# Selection of a crystal by band gap from crystals of four elements

We sought, among 10 crystals of four elements, a crystal with a band gap of 1.631 eV to within 0.200 eV. Candidates were calculated one after another with GLLB-SC using GPAW. Prior to these calculations, the geometries were relaxed with PBE.

The candidates and their previously known mean atomic mass are as follows.

| candidate | mean atomic mass (u) |
|---|---|
| ZrHfSi2O8 (I-4) | 37.82 |
| AlGa3As3P (Amm2) | 61.49 |
| Mg4Zn4Te5Se3 (Pm) | 77.10 |
| Zn5Te2Se2S (Cm) | 77.21 |
| Li2NbSbO6 (R-3) | 32.45 |
| SiGeSn2C4 (P3m1) | 48.27 |
| BaSrTi2O6 (Pmm2) | 41.67 |
| TiSnPb2O6 (Pmm2) | 67.70 |
| SiGeN2O (P2_1) | 28.95 |
| ZnCd3Se2S2 (Pm) | 78.08 |

Earlier results establish a tendency within crystals of four elements: those with a higher mean atomic mass mostly have a smaller band gap. The candidates were chosen with this in mind.

1. The search started with SiGeN2O, whose band gap comes out as 5.859 eV.
2. Since the result is too high, TiSnPb2O6, whose mean atomic mass is higher at 67.70 u, was calculated next, giving 3.488 eV.
3. With the value above the target, the search moved to ZnCd3Se2S2, a crystal with a higher mean atomic mass (78.08 u), which gives 1.533 eV.

This crystal thus satisfies the target of 1.631 eV within the tolerance and is the one sought.